Target: a density of states near the Fermi level of 0.300 states/eV per atom ± 0.030 states/eV per atom, among 14 crystals that contain niobium. Each density of states near the Fermi level is calculated individually with PBEsol in VASP.

For each candidate, the volume per atom is already known from previous calculations:

```
candidate   structure  volume per atom (Å³)
Nb2Al        P6_3/mmc                 16.80
TiNb2PdSi4         Pm                 14.79
Zr2NbC       P6_3/mmc                 16.88
Hf2TaNbN4        Pmm2                 10.85
NbIr6Mo         P-6m2                 14.43
Nb2Ru          I4/mmm                 16.15
NbW4Mo2            Cm                 15.82
Zr2HfNb2N5       Immm                 11.17
ScTi6Nb         P-6m2                 17.47
Nb3CN             R3m                 12.45
NbPd3          I4/mmm                 14.95
NbCrO4          I-4m2                 11.81
NbWSi2           R-3m                 16.00
Zr2NbCN2         I4mm                 11.64
```

Among crystals that contain niobium, a larger volume per atom has mostly gone with a higher density of states near the Fermi level in earlier results. The search uses this to pick candidates.

We start with Nb2Ru. Its density of states near the Fermi level comes out as 0.923 states/eV per atom.

The result is above the target. We move to a smaller volume per atom and try Hf2TaNbN4 (10.85 Å³), which gives 0.288 states/eV per atom.

The search therefore ends here, with this crystal as the one sought.